Target: a maximum zone-centre phonon frequency without LO shift of 470 cm⁻¹, with a tolerance of 30 cm⁻¹, from a pool of 11 crystals that contain potassium. We calculate candidates one by one with MACE-MPA-0+D3(BJ) in MACE. Earlier calculations give the volume per atom of each candidate. The table below lists them.

```
candidate                volume per atom (Å³)
KNbWO6 (Imma)                           15.79
KVF3 (cubic perovskite)                 14.80
KYPb2O6 (I-42m)                         14.63
KBaTiNbO6 (F-43m)                       12.97
K2LaAlTe4 (C2/m)                        33.44
KBH8O7 (P-1)                             9.69
KYSi2O6 (I-42m)                          9.40
K3Ca2SbO6 (Fddd)                        14.98
K2NaNb3S9 (P3m1)                        22.96
KHfTiBiO6 (F-43m)                       12.79
K2BrCl (R-3m)                           33.14
```

Among crystals that contain potassium, a larger volume per atom has mostly gone with a lower maximum zone-centre phonon frequency without LO shift in earlier results. That guides which candidate we try.

The first calculation, for KBaTiNbO6, gives a maximum zone-centre phonon frequency without LO shift of 816 cm⁻¹.

That is too high, so the next pick has a larger volume per atom: K3Ca2SbO6, at 14.98 Å³. It gives 581 cm⁻¹.

From the last two results, a straight line gives a volume per atom of about 15.93 Å³. Closest among the rest is KNbWO6 at 15.79 Å³, which gives 938 cm⁻¹.

KNbWO6 broke the pattern and moved away from the target. Volume per atom is only a guide, and we continue the search. Since that is too high, we choose K2BrCl, with a larger volume per atom of 33.14 Å³, and obtain 150 cm⁻¹.

Too low, which points to a smaller volume per atom. K2NaNb3S9, at 22.96 Å³, gives 468 cm⁻¹.

That is close enough to 470 cm⁻¹. This crystal is the answer, and the search took five runs.